I want to know at which biaxial strain in the (0001) plane the band gap of NaCNO (R3m) comes to 4.969 eV, within 0.006 eV. To find out, I run r2SCAN calculations in GPAW. For this question, I am limited to -1.2, 0, +1.2 and +2.4 %.

At 0 % the calculation gives 5.008 eV.

The value is too high. With only one run I cannot tell in which direction to move, so I try +1.2 % next and obtain 4.981 eV.

The last step went the right way but not far enough, so I go further, to +2.4 %. It gives 4.953 eV.

I have to stop here without a setting that works. The target, 4.969 eV, falls between the results for +1.2 % and +2.4 %, and these are adjacent settings. The nearer result belongs to +1.2 % (4.981 eV). Linear interpolation gives about +1.7 % for the target.